Transverse strain of LiBS2 (P3m1) as a function of strain along [0001] under uniaxial stress

At which strain along [0001] under uniaxial stress does the transverse strain of LiBS2 (P3m1) reach −0.250 %, within 0.030 %? Calculations with SevenNet-l3i5 in SevenNet answer this. The available settings are limited to -2, -1, +1 and +2 %.

The search starts at +1 %, which gives −0.125 %.

It is known that a crystal that is stretched in one direction usually shrinks across it. The value so far being too high, +2 % was chosen next and gave −0.237 %. The target of −0.250 % is met within the tolerance, and the search is complete.